Which of 12 crystals that contain lead has a volume per atom of 12.71 Å³, within 0.50 Å³? The volume per atom is calculated for one candidate at a time with r2SCAN in VASP.

For each candidate the mean atomic mass is known beforehand:

```
candidate       structure  mean atomic mass (u)
SiPb3O8              Immm                  64.8
HgPb2S3              Immm                 118.5
Hf2SiPbO8              Pm                  60.0
SnPbB2O6              R-3                  44.4
Si6SnPb               R3m                  61.8
SrPb3          Cu3Au type                 177.3
SrHfSnPbO6           Pmmm                  68.8
TaPb2BiO6          P4/mmm                  90.0
Si3Ge2Sn2PbC4          P1                  60.2
Mg2PbS3             P-3m1                  58.7
CdPbS2             I4/mcm                  95.9
La2TiPbO6             R-3                  62.9
```

Among crystals that contain lead, a higher mean atomic mass has mostly gone with a larger volume per atom in earlier results. The choice of candidates follows this rule.

Calculation begins with Hf2SiPbO8, whose volume per atom is 11.60 Å³. Since the value is too low, SrHfSnPbO6 follows, with its higher mean atomic mass of 68.8 u. The result is 13.71 Å³. The last two results, joined by a straight line, point to a mean atomic mass near 64.6 u. Among those left, SiPb3O8 at 64.8 u is closest, and it gives 12.43 Å³. It is thus the crystal sought, found after three runs.